Selecting among crystals of three elements by Debye temperature

Which of 9 crystals of three elements has a Debye temperature of 484.8 K, within 8.0 K? Calculations in UPET 0.3.1 with PET-OMat-S answer this, one candidate after another. We know the mean atomic mass of each candidate in advance. The table shows these values.

```
candidate  structure  mean atomic mass (u)
Fe6CoGe       P4/mmm                  58.3
Al2CuPt       P4/mmm                  78.1
In2SeN          R-3m                  80.7
Ga3As2P        I-4m2                  65.0
Y3Al5N8           Cm                  32.1
NbVN2           Fdd2                  43.0
TaNbP2         P-6m2                  84.0
Co3IrSi4          R3                  60.2
Al3As2P        I-4m2                  43.6
```

Earlier results for crystals of three elements help here. In them, mean atomic mass and Debye temperature mostly move in opposite directions. The choice of candidate follows from this. The search begins with NbVN2, which gives 847.5 K. Since the result is too high, the next candidate has a higher mean atomic mass. It is TaNbP2, whose mean atomic mass is 84.0 u. The calculation gives 487.5 K. The result lies within the tolerance. So this is the crystal sought.